Dependence of the strain normal to the plane of PrCo2Si2 (I4/mmm) on biaxial strain in the (001) plane, with a search for a set value

This section determines the biaxial strain in the (001) plane at which the strain normal to the plane of PrCo2Si2 (I4/mmm) reaches −2.44 %, within 0.20 %. The answer is obtained from CHGNet 0.3.0 calculations in the chgnet package. The available runs are restricted to the settings -1.6, -0.8, +0.8 and +1.6 %.

Starting at +0.8 %, the calculation returns −1.12 %.

It is known that a crystal that is stretched in a plane usually gets thinner across it. With the present value too high, the appropriate next setting is +1.6 %, and it gives −2.43 %. The result agrees with the target of −2.44 % within the tolerance, so no further run is needed.